**Which share of I replaced by Te gives BiI (C2/m) the wanted lattice parameter a**

This search sought the share of I replaced by Te giving BiI (C2/m) a lattice parameter a of 14.54 Å, within 0.02 Å. All runs used PET-MAD-S 1.6+D3(BJ) with UPET 0.3.1. Runs were possible only at 0, 8.33, 12.5 and 25 %.

Run 1 was made at 0 % and gave 14.84 Å.

Since the opening run sat at the edge of the available settings and came out too high, only one direction was left to search. 12.5 % followed and returned 14.47 Å.

A linear estimate from the last two runs put the target near 10.1 %. The run at 8.33 %, the closest setting available, gave 14.58 Å.

Results for the neighbouring settings 8.33 % and 12.5 % fell on either side of 14.54 Å, both outside the tolerance, so no setting was found. Interpolating linearly gave about 9.8 %. The closest run was 8.33 %, with 14.58 Å.

The table below records every run from this study in the order it was carried out.

```
share replaced (%)	a (Å)
0	14.84
12.5	14.47
8.33	14.58
```